Task: find the share of Pb replaced by Sn at which the density of PbO2 (rutile) reaches 6.8 g/cm³, within 0.1 g/cm³. Each trial is a PBEsol calculation in Quantum ESPRESSO. Runs can only be set up at the following settings: 0, 25, 75 and 100 %.

A first calculation at 0 % yields 9.4 g/cm³.

Since the starting setting was an extreme one and its result came out too high, the search can only move in one direction. Trying 25 % gives 8.8 g/cm³.

Since the last step did not go far enough, we continue to 75 % and get 7.6 g/cm³.

Continuing in the same direction, a run at 100 % yields 6.8 g/cm³.

With this, the result is within the tolerance and we stop after four runs.